Goal: a change in volume per atom of 3.0 %, within 0.2 %, among 9 chlorine-doped crystals. Method: r2SCAN in the unnamed plane-wave code, applied to one candidate after another. Previous calculations already give one property for each candidate. That property is the distance to the site's neighbours. The table shows it.

| candidate | crystal structure | defect | mean distance to neighbours (Å) |
|---|---|---|---|
| GeSnSeS3 | C2/m | Cl-doped, cell of 24 atoms | 2.79 |
| ZrTiO4 | Pmc2_1 | Cl-doped, cell of 24 atoms | 2.76 |
| ZrTe | WC type | Cl-doped, cell of 36 atoms | 2.88 |
| Mg2InCuS4 | I-42m | Cl-doped, cell of 32 atoms | 2.69 |
| CaF2 | fluorite | Cl-doped, cell of 48 atoms | 2.60 |
| Cd3Hg3Te4Se2 | Cm | Cl-doped, cell of 24 atoms | 3.02 |
| LuScAl2O6 | P-3m1 | Cl-doped, cell of 30 atoms | 2.19 |
| AlAgTe2 | I-42d | Cl-doped, cell of 32 atoms | 2.92 |
| La3GaO | Pm-3m | Cl-doped, cell of 40 atoms | 2.68 |

Earlier results on chlorine-doped crystals help here. Where the distance to the site's neighbours is larger, the change in volume per atom is mostly smaller. The next candidate is chosen on this basis.

The first candidate is Cl-doped ZrTe. Its change in volume per atom comes out as -1.0 %.

Too low. The next choice is Cl-doped LuScAl2O6, whose distance to the site's neighbours is smaller, at 2.19 Å. Its result is 4.4 %.

We are above the target. We pick a crystal with a larger distance to the site's neighbours. That is Cl-doped CaF2, with 2.60 Å, and it gives 2.9 %.

This crystal is the one sought. The search took three runs.